We look for the pressure at which the change in volume per atom of SiGeO4 (P6_3) reaches −14.1 % within 0.5 %, and answer this with WC calculations in GPAW. Calculations are possible at 3, 6, 9 and 12 GPa and at no intermediate or further settings.

The search begins at 3 GPa, where the result is −6.6 %. A first result above the target at the outermost setting leaves only one direction open. The search therefore turns to 6 GPa and finds −11.0 %. From a linear estimate through the last two runs, the target lies at about 8.1 GPa. The closest setting we can use is 9 GPa, which gives −14.2 %. This is close enough to the target of −14.1 %, which ends the search after three runs.